We search for the share of Sc replaced by Y that sets the density of ScN (rock salt) to 5.25 g/cm³ within 0.08 g/cm³. Each run uses PET-OMAD-S in UPET. Calculations are available only at 0, 25, 50, 75 and 100 %.

We begin with 0 %, which gives 4.40 g/cm³.

The first run used a setting at one end of the range and gave a value that is too low. Only settings on one side remain. The next run therefore uses 50 %, which gives 5.24 g/cm³.

This is within the tolerance, so no further run is needed.